**Search over biaxial strain in the (0001) plane for a wanted density of La (hcp)**

What biaxial strain in the (0001) plane brings the density of La (hcp) to 6.99 g/cm³, within 0.01 g/cm³? This was settled by calculations with LDA, using Quantum ESPRESSO. The settings at which runs are possible are limited to 0, +1, +2 and +3 %.

A value of 6.77 g/cm³ was obtained from the first run, at +3 %. Because the result so far was too low and stretching a crystal usually lowers its density, +1 % was chosen next. It gave 6.93 g/cm³. A straight line through the last two results gives about +0.2 % for the target. The nearest available setting is 0 %, which gave 7.00 g/cm³. With this result the target of 6.99 g/cm³ is reached within the tolerance, and the search was ended after three runs.